Using SevenNet with SevenNet-0, I determine which of 12 crystals of space group I4_1md that contain oxygen has a volume per atom of 11.60 Å³, to within 0.10 Å³, by calculating one candidate after another. The table lists the known mean atomic mass of each candidate.

```
candidate,mean atomic mass (u)
TiVO4,27.13
TaAlO4,45.32
LuTaO4,69.99
HfSnO4,60.20
YTaO4,55.64
VCrO4,27.82
ZrRuO4,42.72
HfTiO4,48.39
TaCrO4,49.49
ScTaO4,48.32
ZrTaO4,56.03
YAgSeO,72.94
```

For crystals of space group I4_1md that contain oxygen, earlier results show the mean atomic mass and the volume per atom mostly rising together: a higher mean atomic mass, a larger volume per atom. I choose the candidates with this in mind. My first calculation is for VCrO4. It gives 10.36 Å³. Since the result falls short of the target, I choose TaAlO4, with a higher mean atomic mass of 45.32 u. It yields 10.58 Å³. With the result below the target, I go to a higher mean atomic mass and calculate TaCrO4 (49.49 u). It gives 11.35 Å³. The last value is too low. I continue with YTaO4, whose mean atomic mass of 55.64 u is higher, and get 13.57 Å³. Search closed without a match. From the results so far and the rule that guided the search, the wanted crystal should have a mean atomic mass between 49.49 u and 55.64 u, but none of the untried candidates falls in that range. The closest result was that of TaCrO4, at 11.35 Å³.